## Finding the pressure that gives TiNbRu2 (Heusler) a chosen maximum zone-centre phonon frequency without LO shift

This search asks which pressure gives TiNbRu2 (Heusler) a maximum zone-centre phonon frequency without LO shift of 241.1 cm⁻¹, with a tolerance of 1.0 cm⁻¹. The answer comes from a series of calculations with PBEsol in GPAW 26.7.0. Only 0, 5, 10 and 15 GPa are available as settings for the runs, and any answer must be chosen from among them.

Our first calculation, at 0 GPa, yields 217.6 cm⁻¹.
Since the first run sat at the edge of the available settings and its value was too low, all remaining candidates lie on one side. Of these, 5 GPa comes next, and it gives 225.8 cm⁻¹.
A linear estimate from the last two runs points to roughly 14.3 GPa. The nearest setting we can use is 15 GPa, which gives 240.6 cm⁻¹.
The run at 15 GPa gives 240.6 cm⁻¹, which meets the target, and the search ends here after three runs.